Finding the biaxial strain in the (110) plane that gives Cs2Sn2Br3Cl3 (P4mm) its target minimum direct gap

We want the biaxial strain in the (110) plane at which the minimum direct gap of Cs2Sn2Br3Cl3 (P4mm) comes to 0.626 eV, give or take 0.030 eV. Calculations with PBEsol in GPAW 26.7.0 should tell us. For this study, runs are limited to -0.8, 0, +0.8 and +1.6 %, with nothing in between.

First up is −0.8 %, giving 0.557 eV. Run one was already at the end of the range, and the value was too low. That leaves one direction to go, so the next run used 0 %. Result: 0.696 eV. No setting hits the target. The target of 0.626 eV falls between the results for −0.8 % and 0 %, but neither lands within the tolerance. The closest is −0.8 %, at 0.557 eV. A straight line between the two puts the target at roughly −0.40 %.